For ZrTiPb2O6 (P4/mmm), the pressure is sought at which the lattice parameter a amounts to 4.028 Å, with a tolerance of 0.002 Å. Calculations with PET-OMAD-S in UPET serve to find it. The settings open to calculation are restricted to 0, 1.5, 3 and 4.5 GPa.

At 0 GPa, the first run yields 4.053 Å.

The value obtained so far is too high. Since pressure usually shortens the lattice parameters, the next run is made at 3 GPa, which gives 4.029 Å.

Since this falls within the tolerance, the search is complete, two runs having been made.